Our target is a density of 9.650 g/cm³ for Zr2Hf2NbN5 (I4/mmm), with a tolerance of 0.030 g/cm³. The setting we vary is the biaxial strain in the (110) plane, and each run uses PET-OMat-S in UPET 0.3.1. Runs are limited to -2, -1, 0, +1 and +2 %, and no other setting can be chosen.

A first run at 0 % yields 9.938 g/cm³.
The next run uses +2 %. It was chosen because the value so far is too high and because stretching a crystal usually lowers its density. The result is 9.636 g/cm³.
The result is within the tolerance, which ends the search.